For Bi4Sb2Te9 (C2/m), the strain along [010] under uniaxial stress is sought that gives a minimum direct gap of 0.58 eV, with a tolerance of 0.01 eV. All runs use B3LYP in VASP 6.6.1. Geometries were taken from a prior relaxation with PBE+D3(BJ). Only the settings -4.5, -3, -1.5 and 0 % are available for the calculations.

An initial run at 0 % returns 0.75 eV. The first run used an end setting of the range and its result was too high, so only settings on one side remain. The next is -3 %, which gives 0.67 eV. The step went in the right direction but not far enough, so the next run is at -4.5 %, further on. It gives 0.57 eV. The value is within the tolerance, which ends the search after three runs. An interpolation between runs places the exact value of 0.58 eV at about -4.35 %.